LDA calculations in GPAW, one candidate at a time, are used to find which of 9 crystals of space group Pmm2 has a minimum direct gap of 1.0 eV to within 0.1 eV.

Known formation energies of the candidates, from earlier calculations:

```
candidate  formation energy (eV/atom)
Zr3GeO8                        -3.304
Ba2HfTiO6                      -3.587
ZrTiN2Cl2                      -1.954
Sr2TiSnO6                      -3.047
LaNbPb2O6                      -2.456
CaZr2PbO6                      -3.192
SrZr2PbO6                      -3.232
BaZr2PbO6                      -3.242
Al3InP3N                       -0.565
```

Among crystals of space group Pmm2, a higher formation energy has mostly gone with a smaller minimum direct gap in earlier results. The search uses this to pick candidates.

1. The first candidate is Ba2HfTiO6. Its minimum direct gap comes out as 2.5 eV.
2. Too high. ZrTiN2Cl2, whose formation energy is -1.954 eV/atom, is higher in formation energy and gives 1.0 eV.

This crystal is the one that was looked for, and the search ends.